Computational search for a given band gap in crystals of space group Pm

The band gap of 13 crystals of space group Pm is computed candidate by candidate at the rev-vdW-DF2 level in CP2K until a value of 2.08 eV within 0.09 eV is obtained. Prior to these calculations, all structures were relaxed with PBEsol. The mean atomic mass of each candidate, known beforehand, is listed below.

| candidate | mean atomic mass (u) |
|---|---|
| Pd2Pt2Si3Ge | 94.99 |
| ZrHf3CN3 | 85.09 |
| Hf5GeN8 | 76.94 |
| Cu6MoSnS8 | 53.28 |
| Nb3Al3N8 | 33.69 |
| V3Al3N8 | 24.70 |
| Zr3TiN2 | 58.26 |
| Zn2Sn2SeS3 | 67.92 |
| ZrSi4GeN8 | 27.73 |
| Ta3Al3N8 | 52.56 |
| GeSn5N8 | 55.59 |
| TaW5Mo2 | 161.51 |
| Al3InN4 | 31.47 |

The choice of candidates is guided by earlier results for crystals of space group Pm, in which those with a higher mean atomic mass mostly show a smaller band gap. A value of 1.37 eV is obtained for Hf5GeN8, the first candidate. A lower mean atomic mass is sought next because the value is too low, and Ta3Al3N8, with a mean atomic mass of 52.56 u, gives 2.03 eV. Ta3Al3N8 meets the target of 2.08 eV with 2.03 eV, after two runs.